Calculations with PBEsol in VASP 6.6.1 are used to find out which pressure brings the lattice parameter c of NiCu (R-3m) to 12.085 Å, to within 0.006 Å. Calculations can only be carried out at the following settings: 0, 2, 4 and 6 GPa.

A first run is made at 0 GPa, and it gives 12.203 Å.
The current result is too high. From physics it is known that pressure usually shortens the lattice parameters. Following this, the next run used 2 GPa and gave 12.162 Å.
Following a straight line through the last two points, the target should be reached at about 5.8 GPa. At 6 GPa, the closest setting available, the result is 12.087 Å.
This meets the target of 12.085 Å within the tolerance, and the search ends.